Finding a target electron affinity among films that contain phosphorus

The task is to find, among 11 films that contain phosphorus, one with an electron affinity of 3.94 eV, within 0.05 eV. Candidates are calculated one by one with PBE in GPAW. A relaxation with PBEsol preceded these calculations.

From earlier calculations, the band gap is known for every candidate. It is listed below.

```
candidate,crystal structure,film,band gap (eV)
Na2PS3(110),C2/m,16.7 Å,2.82
Zn2PI(11-20),P3m1,8.1 Å,1.95
GaInAsP(11-20),–,"8 Å, As at the surface",1.47
Ga2PN(11-20),P3m1,3.5 Å,2.33
AlGa2P3(100),Imm2,7.7 Å,1.31
LiCrPBr(11-20),P3m1,7.0 Å,0.24
Al2In3As2P3(010),Cm,8.2 Å,1.31
Mg3P2(11-20),P-3m1,6.2 Å,0.71
In4SbAsP2(010),Cm,8.6 Å,1.13
In3SbP2(11-20),P3m1,8.6 Å,1.03
BP(110),–,"10 Å, P at the surface",0.51
```

For films that contain phosphorus, a larger band gap mostly goes with a smaller electron affinity. We use this to pick the next candidate.

First candidate: In4SbAsP2(010), giving 3.72 eV. The last result is too low. So a crystal with a smaller band gap is next: In3SbP2(11-20), with 1.03 eV. It gives 3.88 eV. The value falls short. The choice moves to a smaller band gap: Mg3P2(11-20), at 0.71 eV. It gives 3.92 eV. This is the crystal that was sought.